Which of the crystals that contain silicon comes closest to the wanted bulk modulus

The question here is which of 11 crystals that contain silicon has a bulk modulus of 70 GPa, within 6 GPa, where the bulk modulus is calculated with PBEsol in the unnamed code one candidate at a time. For each candidate, the volume per atom is known from earlier work, and the table below summarises it.

```
candidate          volume per atom (Å³)
Ni2PtSi2Ge (Pmm2)                  12.9
MoSiGe (F222)                      14.1
SiGe3O8 (C2/m)                      9.0
La2SiGeO7 (Cm)                     15.1
CoNi4Si10 (Immm)                   12.8
NbSiC2 (R3m)                       12.1
ZrSi7C8 (Pm)                       11.0
NbRu3Si2 (P4/mmm)                  13.3
ZrSi (NiAs type)                   20.1
Ir3Si2 (P-3m1)                     14.0
Si3Ge4Sn (P-43m)                   22.9
```

Earlier results for crystals that contain silicon show that those with a larger volume per atom mostly have a lower bulk modulus, and this guides which candidate to try next.

A first calculation for ZrSi gives a bulk modulus of 115 GPa. Because the result is too high, we choose Si3Ge4Sn next, whose volume per atom of 22.9 Å³ is larger. Its value is 72 GPa. This crystal therefore fulfils the search, which ends after two runs.